## Screening crystals that contain germanium for a target maximum zone-centre phonon frequency without LO shift

Which of 10 crystals that contain germanium has a maximum zone-centre phonon frequency without LO shift of 396.55 cm⁻¹, within 20.00 cm⁻¹? The maximum zone-centre phonon frequency without LO shift is calculated with PET-MAD-S 1.6 in UPET for one candidate at a time. Known mean atomic mass for all candidates:

```
candidate     structure  mean atomic mass (u)
ZnGeCS             Pmm2                  45.5
ZrPtGe     half-Heusler                 119.6
Si6Ge7Sn            R3m                  56.8
Ge3As4             P31c                  73.9
MgGeCS             Pmm2                  35.3
SiGe3              P3m1                  61.5
Pt2SiGe          P2_1/m                 122.7
Ge9C                 Cm                  66.6
Si5Ge7               Pm                  54.1
ZrTiSiGe           Pmmm                  60.0
```

Among crystals that contain germanium, a higher mean atomic mass mostly goes with a lower maximum zone-centre phonon frequency without LO shift, according to earlier results. The search uses this.

The first candidate is Pt2SiGe, with a maximum zone-centre phonon frequency without LO shift of 359.64 cm⁻¹. Below target. ZrPtGe, whose mean atomic mass is lower at 119.6 u, gives 203.43 cm⁻¹. ZrPtGe moves the value away from the target. The rule of thumb fails here, and mean atomic mass is not the only factor. The search continues. Being below the target, this points to a lower mean atomic mass, so we try Ge3As4 at 73.9 u. It yields 282.09 cm⁻¹. The value is too low. Si6Ge7Sn, with a lower mean atomic mass of 56.8 u, comes next and gives 408.33 cm⁻¹. This crystal satisfies the search for 396.55 cm⁻¹. Total: four runs.